### Tuning the density of HfTaSnTe6 (P3m1) by strain along [1-100] under uniaxial stress

We seek the strain along [1-100] under uniaxial stress that brings the density of HfTaSnTe6 (P3m1) to 7.659 g/cm³, within 0.010 g/cm³, using r2SCAN+D3(BJ) calculations in VASP. The admissible settings are -3, -1.5, 0, +1.5 and +3 %, and no others.

First run, at 0 %: 7.598 g/cm³. Result so far: too low. Known relation: stretching a crystal usually lowers its density. Next setting accordingly: −1.5 %. Value: 7.652 g/cm³. The target is 7.659 g/cm³, and this result is within the tolerance. Total: two runs.